## Finding the biaxial strain in its plane at which HfSn2Se6 (single layer) reaches a target minimum direct gap

The aim is the biaxial strain in its plane at which HfSn2Se6 (single layer) has a minimum direct gap of 0.986 eV, to within 0.005 eV. Calculations use revPBE in SIESTA. Before these calculations, all structures had been relaxed with PBEsol. Only the settings -0.75, 0, +0.75 and +1.5 % are available for calculation, and no values in between can be run.

The search begins at 0 %, with a result of 0.958 eV. That is too low, and one run does not show which way to go, so a second run follows at −0.75 %. It gives 0.989 eV. This is within the tolerance. The search is complete after two runs.